### Setting the pressure to match a wanted change in volume per atom for Ta2NbCo9 (P-3m1)

We want to find the pressure at which Ta2NbCo9 (P-3m1) has a change in volume per atom of -1.70 %, give or take 0.10 %. The runs use PBEsol in VASP. The set of settings that can be run is fixed to 2.5, 5, 7.5 and 10 GPa.

The first run, at 10 GPa, gives -3.38 %.

With the first run at the end of the range already too low, every remaining candidate lies on one side. The workflow picks 5 GPa and obtains -1.77 %.

The result falls within the tolerance, which completes the search.